The goal: among 12 crystals of space group Pm that contain nitrogen, find a minimum direct gap of 2.5 eV. Within 0.1 eV is fine. The minimum direct gap comes from PBE, run in Quantum ESPRESSO, candidate by candidate.

Here is what earlier calculations give for the volume per atom of each candidate.

| candidate | volume per atom (Å³) |
|---|---|
| ScAl2BN4 | 10.33 |
| Y3Sc4InN8 | 12.94 |
| AlIn2AsN4 | 14.65 |
| AlGaB2N4 | 8.56 |
| Ge5SnN8 | 13.43 |
| HfSi2N4 | 12.59 |
| ScAl7N8 | 11.08 |
| SiGe3Sn2N8 | 13.63 |
| Si2GeSn3N8 | 13.94 |
| Zr3Si3N8 | 13.63 |
| AlInB2N4 | 10.48 |
| HfGe5N8 | 13.47 |

Earlier results for crystals of space group Pm that contain nitrogen show a pattern. Those with a larger volume per atom mostly have a smaller minimum direct gap. We use that to pick the next candidate.

For ScAl7N8, the minimum direct gap is 3.9 eV. That's our starting point. The value is too high, so we move to a larger volume per atom. We take Y3Sc4InN8 (12.94 Å³) and get 0.5 eV. Too low. So next we want a smaller volume per atom. That's HfSi2N4, at 12.59 Å³. It gives 2.5 eV. Good. This is the crystal we wanted.